This entry determines the share of Pd replaced by Rh at which Pd (fcc) attains a Young's modulus of 173 GPa, within a tolerance of 10 GPa. The calculations use PBEsol and were run in Quantum ESPRESSO 7.5. Calculations can be performed only at the following settings: 0, 25, 50, 75 and 100 %.

A first calculation at 25 % yields 212 GPa.

This is too high. Since a single run does not show in which direction to proceed, a second run is made at 75 %. It gives 334 GPa.

A straight line through the last two runs reaches the target at about 9 %. The nearest available setting is 0 %, which gives 144 GPa.

Between the adjacent settings 0 % and 25 % the result passes the target of 173 GPa, yet neither falls within the tolerance. Interpolating linearly gives about 11 % as the point where the target would be reached. Of the two, 0 % comes closest, at 144 GPa.